# Screening crystals that contain arsenic for a chosen minimum optical phonon frequency

To find the crystal among 15 crystals that contain arsenic whose minimum optical phonon frequency is 53 cm⁻¹, within 2 cm⁻¹, the candidates were calculated one by one with UPET 0.3.1 at the PET-OMAD-S level. Earlier calculations provide the bulk modulus of all the candidates, and these values are collected in the following table.

| candidate | structure | bulk modulus (GPa) |
|---|---|---|
| Al2In4SbAs5 | Cm | 54.84 |
| BaNaAs | P-6m2 | 30.38 |
| Ga2InBAs4 | Pm | 69.21 |
| Ga3B3Sb4As2 | Cm | 75.18 |
| In3SbAsP | P3m1 | 51.55 |
| Al2InBiAs2 | P3m1 | 51.84 |
| B3AsPN | P3m1 | 177.04 |
| AlInBAs3 | Imm2 | 75.95 |
| In5As4P | R3m | 55.26 |
| Al3Ga3InAs7 | Cm | 62.94 |
| Al4Sb3As | P-43m | 54.54 |
| In4As2PN | Cm | 66.17 |
| Ga4SbAs2P | I-42m | 63.04 |
| Al2Ga3Sb4As | Imm2 | 51.97 |
| Li2Ga2InAs | P3m1 | 46.87 |

Previous results for crystals that contain arsenic reveal a tendency for a higher bulk modulus to accompany a higher minimum optical phonon frequency, and the candidates were chosen with this in mind. The search begins with In5As4P, for which the calculation gives 31 cm⁻¹. Since the result is too low, I chose a crystal with a higher bulk modulus next, namely AlInBAs3 (75.95 GPa), and it gives 55 cm⁻¹. Since this result lies within the tolerance, this crystal is the one being looked for, and the search was complete after two runs.